The task is to find the share of Pt replaced by Ru at which the density of Pt (fcc) reaches 12.3 g/cm³, within 0.5 g/cm³. PET-OMAD-S calculations in UPET provide the answer. We can run calculations only at 0, 25, 50, 75 and 100 %.

Starting at 25 %, the result is 19.6 g/cm³. That is too high, and one run does not show which way to go, so the second run uses 75 %. It gives 15.1 g/cm³. That moves toward the target but falls short, so we continue to 100 % and get 12.6 g/cm³. That result meets the tolerance, and the search ends after three runs.